The search concerns CoNi (WC type): which thickness of a film with (11-20) faces gives a net spin moment per atom of 1.30 μB, within 0.01 μB? It is carried out with PBEsol in Quantum ESPRESSO 7.5. Runs can be performed at the following settings only: 3.7, 4.9, 6.1 and 7.3 Å.

The search begins at 3.7 Å, which gives 1.33 μB. An extreme setting was used first and produced a result above the target. Only one side of the range is left to search. 4.9 Å gave 1.30 μB. This result lies within the tolerance, so no further runs are needed. Total: two runs.